We want to know at which biaxial strain in the (0001) plane the volume per atom of ZrSnSe3S (P3m1) comes to 25.646 Å³, allowing 0.090 Å³ either way. r2SCAN+D3(BJ) calculations in VASP will tell us. In this exercise, calculations are limited to -2.4, -1.2, 0, +1.2 and +2.4 %.

Starting at 0 %, we obtain 25.216 Å³.

So far the value is too low. Since stretching a crystal usually gives it more volume, the next run uses +2.4 %, which gives 26.050 Å³.

A linear estimate based on the last two runs points to about +1.2 %. We take the nearest available setting, +1.2 %, which gives 25.641 Å³.

That meets the target of 25.646 Å³ within the tolerance, and the search ends.